### Selecting among crystals that contain tungsten by minimum direct gap

The question is which of 9 crystals that contain tungsten has a minimum direct gap of 1.19 eV, within 0.02 eV. The minimum direct gap is calculated with mBJ in VASP 6.6.1, one candidate at a time. All structures were first relaxed with PBE+D3(BJ) and then used for these calculations.

Each candidate comes with a known mean atomic mass, listed here.

| candidate | structure | mean atomic mass (u) |
|---|---|---|
| W3MoTe8 | Pmm2 | 139.02 |
| WMoO4 | P-6m2 | 57.30 |
| W3MoSe6S2 | Pm | 98.78 |
| W2MoSe3S3 | Cm | 88.52 |
| W3MoS8 | Pmm2 | 75.33 |
| W3MoSe8 | Pmm2 | 106.60 |
| WMoS4 | P-6m2 | 68.01 |
| WMoSe2S2 | Cm | 83.64 |
| WMoS4 | R3m | 68.01 |

Earlier results for crystals that contain tungsten show that those with a higher mean atomic mass mostly have a smaller minimum direct gap, and this guides the choice of candidates.

First, WMoS4 (R3m) is calculated, giving a minimum direct gap of 1.54 eV. This is too high, so a crystal with a higher mean atomic mass is next: W3MoSe6S2, with 98.78 u. It gives 1.24 eV. The last two results, taken along a straight line, suggest a mean atomic mass of roughly 103.91 u. Among the candidates left, W3MoSe8 with 106.60 u is the closest match and gives 1.18 eV. This crystal is the one sought, which ends the search after three runs.